The question was at which strain along [11-20] under uniaxial stress the volume per atom of Si2Ge5C (P3m1) would reach 19.237 Å³, within 0.030 Å³, and we answered it with PBEsol calculations in GPAW 26.7.0. Only the settings -3, -1.5, 0, +1.5 and +3 % are admissible for the calculations.

At 0 %, the starting point, the calculation gave 19.407 Å³. Since stretching a crystal usually gives it more volume, and our value was too high, we went to -3 % next. It came out at 19.087 Å³.

A straight line through the last two runs reached the target at about -1.6 %. The nearest setting available was -1.5 %, and it gave 19.241 Å³. That landed within the tolerance, which ended the search.